Dependence of the band gap of ZrHfO4 (P4/mmm) on pressure

A target band gap of 5.306 eV for ZrHfO4 (P4/mmm), within 0.004 eV, is approached by varying the pressure, with each run computed using HSE06@PBE in GPAW. Structural relaxation was performed separately, using PBE, before the properties were computed. The accessible settings were limited to 0, 2, 4 and 8 GPa, and no intermediate values were considered.

The search is started at 0 GPa, where 5.220 eV is obtained. The value from the first run at an extreme setting was found to be too low, which left settings on one side only. 4 GPa was taken next and gave 5.268 eV.

A linear estimate from the last two runs places the target near 7.2 GPa, so the closest available setting, 8 GPa, is used next and yields 5.307 eV. The target of 5.306 eV is thus met within the tolerance, and no further runs were required.

A complete list of the runs, in order of execution, is provided in the following table.

| pressure (GPa) | band gap (eV) |
|---|---|
| 0 | 5.220 |
| 4 | 5.268 |
| 8 | 5.307 |